At what share of Te replaced by Se does the transverse speed of sound of TiSn3Te4S4 (C2/m) come to 1.825 km/s, within 0.020 km/s? This is settled by calculations with UPET using PET-OMAD-S. Calculations are available only at 25, 50, 75 and 100 %, so the answer has to be drawn from these settings.

The first run, at 25 %, gives 1.755 km/s. A value that is too low at the very end of the range leaves only the settings on one side to be tried, and the search accordingly moved to 75 %, where the result was 1.992 km/s.

The last two results, joined by a straight line, point to a setting of about 40 %. The nearest one, 50 %, gives 1.830 km/s. This value is within the tolerance of the target, so no further runs were needed, and the search was complete after three runs.